Using the unnamed code with LDA, runs for GaN (wurtzite) at different values of biaxial strain in the plane normal to [001] are made until the volume per atom comes within 0.03 Å³ of 10.53 Å³. Runs can be done at -3, -2.4, -1.2, -0.6 and 0 % only.

The search starts at 0 %, which gives 11.05 Å³. Current result is too high, and stretching a crystal usually gives it more volume. That points to -1.2 %, which comes out at 10.85 Å³.

From the last two runs, a linear estimate gives roughly -3.12 %. The closest setting that can be run is -3 %, and it yields 10.55 Å³. That is within tolerance, so the search stops here.